The target is a lattice parameter b of 9.20 Å ± 0.05 Å for H9C14I (Pnma). The pressure is varied, and each setting is evaluated with r2SCAN+D4+SOC in the unnamed plane-wave code. Calculations are available only at 0, 1.5, 3 and 6 GPa.

The first run, at 0 GPa, gave 9.63 Å.

Because pressure usually shortens the lattice parameters, a result that is too high indicates on which side the next setting lies. 1.5 GPa was therefore run, giving 9.20 Å. This is within the tolerance of the target, and the search was ended after two runs.